The aim of this part of the work was to locate the biaxial strain in the (0001) plane for which the mean nearest-neighbour distance of SiC (R3m) equals 1.9010 Å within a tolerance of 0.0007 Å. The calculations were carried out with Tersoff in LAMMPS. Since runs are possible only at 0, +1.5, +3 and +4.5 %, the answer is restricted to these values.

Starting at 0 %, we obtain 1.8876 Å.

It is known that stretching a crystal usually moves its atoms apart. As the current result was too low, this pointed to +3 % as the next setting, and the run there gave 1.8966 Å.

From a linear estimate through the previous two runs, the target should lie at about +4.5 %. The closest setting that can be used is +4.5 %, and it gives 1.9007 Å.

This is close enough to the target of 1.9010 Å to fall within the tolerance, which ended the search.